Which of 11 crystals of space group Cm has a band gap of 1.179 eV, within 0.100 eV, is examined here with SCAN in VASP, the band gap being calculated for one candidate at a time. Prior to these calculations, the structures were relaxed with r2SCAN. Known values of the mean atomic mass for the candidates are collected in the following table.

| candidate | mean atomic mass (u) |
|---|---|
| Mg7Te5SeS | 65.65 |
| Cd3TeSeS | 95.98 |
| Ga3InN4 | 47.50 |
| Cd3SeS2 | 80.05 |
| Al6Sb5As | 70.47 |
| Hf3W3C5 | 104.28 |
| Al3Ga3SbAs3P2 | 58.22 |
| Lu2NbAlO7 | 52.89 |
| Sr2LiPt | 94.32 |
| Ti2SnPb3O9 | 65.34 |
| V2W2B3C | 64.25 |

Earlier results indicate that, within crystals of space group Cm, the band gap mostly falls as the mean atomic mass rises: those with a higher mean atomic mass have a smaller band gap. The search was directed on this basis.

The search is begun with Hf3W3C5, giving 0.000 eV. This result is too low, so a crystal with a lower mean atomic mass is taken next: Cd3TeSeS, with a mean atomic mass of 95.98 u. It gives 0.842 eV. From a straight line through the last two points, the target is expected near a mean atomic mass of 92.66 u. Among those remaining, Sr2LiPt (94.32 u) is nearest, and its calculation gives 0.000 eV. Against the expected trend, Sr2LiPt gives a value further from the target. Evidently the mean atomic mass is not the sole factor, and further candidates are examined. To raise the result, a crystal with a lower mean atomic mass is selected: Cd3SeS2 (80.05 u). Its calculation yields 1.235 eV. This crystal is therefore the one that was sought, and the search was concluded after four runs.